## Screening crystals that contain hafnium for a given formation energy

The question is which of 12 crystals that contain hafnium has a formation energy within 0.100 eV/atom of -1.507 eV/atom. PBEsol calculations in Quantum ESPRESSO are done for one candidate at a time.

Values of the volume per atom from earlier calculations are available for the candidates and are summarised below.

| candidate | structure | volume per atom (Å³) |
|---|---|---|
| HfTiO4 | I4_1/amd | 12.0 |
| ZrHf2PC | R3m | 16.8 |
| ZrHfSiGeO8 | I-4m2 | 11.2 |
| Hf4AlN3 | P6_3/mmc | 13.4 |
| HfTiZnPd | P4/mmm | 16.3 |
| Zr3HfRu2N6 | P-3m1 | 11.5 |
| HfTaNbN3 | P2_1/m | 10.8 |
| Hf5P4C | R-3m | 16.3 |
| HfPtRuSi2 | I-4m2 | 15.2 |
| ZrHfTi2O8 | P422 | 10.3 |
| Zr3Hf4N7 | R-3m | 11.6 |
| ZrHfZn2O6 | Fm-3m | 13.3 |

For crystals that contain hafnium, earlier results indicate that the formation energy is mostly higher when the volume per atom is larger. This rule guided the next choice.

The first calculation is for ZrHfSiGeO8 and gives -2.943 eV/atom. Since the value is too low, the next candidate should have a larger volume per atom. HfPtRuSi2 (15.2 Å³) is chosen and gives -0.835 eV/atom. A straight line through the last two results puts the target at a volume per atom of about 13.9 Å³. Of the candidates left, Hf4AlN3 comes nearest, with 13.4 Å³, and it gives -1.590 eV/atom. With this result the search is complete: this crystal is the one required.